At which biaxial strain in the (11-20) plane does the mean nearest-neighbour distance of Ti2Ge2Te5 (P-3m1) come to 2.8246 Å, within 0.0004 Å? This question is addressed by rev-vdW-DF2 calculations performed with Quantum ESPRESSO 7.5. Runs are available exclusively at -0.75, 0, +0.75 and +1.5 %, and no intermediate settings were examined.

Starting at 0 %, we obtain 2.8209 Å.

The result to date is too low. It is established that stretching a crystal usually moves its atoms apart, so the search continues with +1.5 %, for which a value of 2.8245 Å is obtained.

Agreement with 2.8246 Å is thus achieved within the tolerance, concluding the search after two runs.